### Finding a match for a given effective electron mass in crystals of space group Pm

This memo tracks a search over 8 crystals of space group Pm. Target effective electron mass: 0.261 mₑ, within 0.020 mₑ. Runs use SCAN in VASP, one crystal at a time. Structures were not relaxed in these runs. They had been relaxed earlier with PBEsol. Minimum direct gap for each candidate, known from earlier calculations:

```
candidate,minimum direct gap (eV)
Al2In4SbP5,0.60
HfTi3O8,3.65
Hf2SiGeO8,3.14
Ga3InN4,1.28
TiSn2Pb3O9,2.58
Ba2SrTi3O9,2.74
Al3InN4,2.56
SiGePb2O8,0.41
```

The choice follows a trend seen in earlier results. For crystals of space group Pm, those with a larger minimum direct gap mostly have a larger effective electron mass.

The first run is on Ga3InN4. It gives 0.133 mₑ. The result is below target. We move to a larger minimum direct gap and pick Al3InN4 (2.56 eV). Result: 0.265 mₑ. This is the crystal that was looked for. The search ends after two runs.